Crystals that contain arsenic: selection by band gap

To identify which of 15 crystals that contain arsenic had a band gap of 1.6 eV within 0.1 eV, the candidates were calculated individually with r2SCAN+D3(BJ) in VASP. The calculations used structures that had previously been relaxed with PBE. The candidates are listed below together with their mean atomic mass, which was known in advance.

| candidate | structure | mean atomic mass (u) |
|---|---|---|
| In3As2P | Imm2 | 87.5 |
| In4SbAs2N | Pm | 93.1 |
| GaInAs2 | R3m | 83.6 |
| Ga2In3As3N2 | R3m | 73.7 |
| InBAsP | Pmm2 | 57.9 |
| Ga3As2P | P3m1 | 65.0 |
| In3AsPN | P3m1 | 77.4 |
| AlGa3As2P2 | Pmm2 | 56.0 |
| InAs | wurtzite | 94.9 |
| BAs | zinc blende | 42.9 |
| Ba8Bi2AsP | Amm2 | 135.2 |
| Al3GaSb3As | R3m | 73.9 |
| Al3Ga3As4P2 | Pmn2_1 | 54.3 |
| Al3Ga3BiSb3As2 | Cm | 84.5 |
| AlIn2AsP2 | Cm | 65.6 |

In earlier results for crystals that contain arsenic, crystals whose mean atomic mass was higher mostly had a smaller band gap. Candidates were chosen with this in mind. The search began with Ba8Bi2AsP, which gave a band gap of 0.0 eV. The value lay below the target, so the search moved to a lower mean atomic mass. For In3AsPN, with 77.4 u, the calculation gave 0.0 eV. Being too low, the result led to the choice of Al3Ga3As4P2, a crystal with a lower mean atomic mass of 54.3 u, which yielded 1.8 eV. A linear estimate based on the last two results gave a mean atomic mass of about 56.9 u. The candidate AlGa3As2P2, with 56.0 u, was closest and resulted in 1.5 eV. This result identified the crystal that had been sought, after four runs.